Screening crystals that contain aluminium by minimum direct gap

The goal is a minimum direct gap of 5.16 eV, within 0.20 eV. The candidates are 17 crystals that contain aluminium. We calculate them one after the other with G0W0@PBE, using VASP. Before these calculations, the structures were relaxed with a different method, PBE.

The mean atomic mass of each candidate is already known. It is listed below.

| candidate | structure | mean atomic mass (u) |
|---|---|---|
| Al3GaSb2P2 | P-4m2 | 57.02 |
| K2ZrAlBO6 | R3m | 27.56 |
| Al3InAs2P2 | Pm | 50.94 |
| TaNbAl2N4O2 | P1 | 41.58 |
| Al3InSb4 | P-43m | 85.35 |
| Al3GaP4 | P-43m | 34.32 |
| AlInO3 | R3m | 37.96 |
| AlGaCu2O4 | P2/m | 35.97 |
| Al3AsP2 | P3m1 | 36.30 |
| AlBN2 | R3m | 16.45 |
| YSc2Al2InN6 | C2 | 35.97 |
| Al3GaAs2P2 | Pmm2 | 45.31 |
| Al2AsP | R3m | 39.96 |
| Sc2AlInN4 | P2/m | 35.97 |
| Al3GaP2N2 | Pm | 30.08 |
| Al3InN4 | P-43m | 31.47 |
| AlN | NiAs type | 20.49 |

Among crystals that contain aluminium, the minimum direct gap is mostly smaller where the mean atomic mass is higher. This is known from earlier results. We choose candidates with it in mind.

1. The first candidate is AlGaCu2O4. The calculation gives 2.46 eV.
2. The value is below the target. So the next crystal should have a lower mean atomic mass. AlBN2 has 16.45 u, and it gives 5.52 eV.
3. From the last two points, a straight line suggests a mean atomic mass near 18.75 u. We take AlN, which has 20.49 u. The result is 6.49 eV.
4. AlN gives a result further from the target. This contradicts the rule of thumb. Other things besides the mean atomic mass matter. We keep searching. With the result too high, Al3InN4 is calculated next, as its mean atomic mass of 31.47 u is higher. The value obtained is 3.68 eV.
5. A straight line through the last two results reaches the target at a mean atomic mass of about 25.69 u. The nearest remaining candidate is K2ZrAlBO6, with 27.56 u. We get 5.26 eV.

This value is close enough to 5.16 eV. We have found our crystal.